The aim is a mean nearest-neighbour distance of 1.710 Å for SiGeN2O (Cc), within 0.001 Å, and the pressure needed for it is determined by calculation (PBE, GPAW 26.7.0). The choice of setting is confined to 0, 2, 4 and 6 GPa, as runs cannot be performed anywhere else.

A first run was made at 0 GPa, giving 1.716 Å. The result so far is too high. Given that pressure usually brings the atoms closer together, the appropriate next setting is 4 GPa, and the value obtained with it is 1.709 Å.

The tolerance is met, so the search is ended here. From interpolation between the runs, exactly 1.710 Å is estimated to occur at about 3.43 GPa.